### Which biaxial strain in the (10-10) plane gives NaMo6Se8 (R-3) the mean nearest-neighbour distance I want

This page records a search for the biaxial strain in the (10-10) plane that brings the mean nearest-neighbour distance of NaMo6Se8 (R-3) to 2.648 Å (tolerance 0.002 Å), using GFN1-xTB in tblite 0.8.0. I have 0, +1, +2 and +3 % to choose from when setting up runs, and nothing in between.

Starting at 0 %, I get 2.633 Å.

The result so far is too low. Since stretching a crystal usually moves its atoms apart, I moved to +1 %, which gives 2.649 Å. The target of 2.648 Å is met within the tolerance, and the search stops.